Here the task is to find which biaxial strain in its plane gives PtSnSe2S2 (single layer) an ionisation energy of 6.06 eV, within 0.02 eV, and HSE06@PBE calculations in GPAW 26.7.0 do the work. Before any of this, the structures had been relaxed with a different method, PBEsol. Now, runs can be done at 0, +1.5, +3 and +4.5 %, but not at any other setting.

Beginning at 0 %, the result is 5.92 eV.

An extreme setting was tried first, and its value is too low. The search therefore moves to the remaining side, starting with +3 %, which yields 6.16 eV.

From the last two runs, a straight line suggests about +1.7 %. So +1.5 % is next, being the nearest we have, and it comes out at 6.05 eV.

That is close enough, and with three runs made the search is finished.

If you want the whole sequence at a glance, every run so far is in the table below, in the order it was made.

| strain (%) | ionisation energy (eV) |
|---|---|
| 0 | 5.92 |
| 3 | 6.16 |
| 1.5 | 6.05 |